We look for the pressure that brings the density of Al2PBr (P-6m2) to 2.660 g/cm³, to within 0.030 g/cm³, with rev-vdW-DF2 calculations run in VASP. Only 0, 2, 4 and 8 GPa are available as settings for the runs.

Starting point: 4 GPa, giving 2.951 g/cm³. The value so far is too high. Since pressure raises the density, the next setting is 2 GPa, which gives 2.819 g/cm³.

From a straight line through the last two points, the target lies at about −0.4 GPa. At 0 GPa, the nearest available setting, the run gives 2.656 g/cm³. The result is close enough to 2.660 g/cm³, and the search ends here.